### A search among films with (010) faces that contain nitrogen for a target ionisation energy

The aim is to identify which of 11 films with (010) faces that contain nitrogen has an ionisation energy of 6.067 eV, to within 0.100 eV. The ionisation energy is calculated with HSE06 in VASP, one candidate at a time. The crystal structures used in these calculations had previously been relaxed with PBEsol.

The band gap of each candidate is known from earlier calculations and is listed in the following table.

```
candidate       crystal structure                    film  band gap (eV)
Lu3InN4(010)                 C2/m                   8.3 Å           1.27
TiSiN2O(010)                   Cc                   8.7 Å           2.97
Al2In2PN3(010)                 Cm                   3.5 Å           3.02
YSc2AlN4(010)                  Cm                   6.3 Å           2.47
YScIn2N4(010)                   –   9 Å, Y at the surface           2.29
ScAlN2(010)                  Pmmn                   4.4 Å           2.77
ZnGeN2(010)                Pna2_1                  16.0 Å           2.95
AlBN2(010)                 Pmc2_1                  20.1 Å           3.13
ScInN2(010)                     –  9 Å, Sc at the surface           2.41
Si2N2O(010)                Cmc2_1                  11.0 Å           4.61
Zn2NCl(010)                Pna2_1                  10.9 Å           3.41
```

In selecting candidates, use is made of the observation, based on earlier results for films with (010) faces that contain nitrogen, that a larger band gap is mostly associated with a higher ionisation energy.

The first candidate is ScAlN2(010), with an ionisation energy of 4.488 eV.

To raise the result, a candidate with a larger band gap is selected, namely AlBN2(010) (3.13 eV). It yields 6.005 eV.

This crystal is therefore the one that was sought, and the search ends after two runs.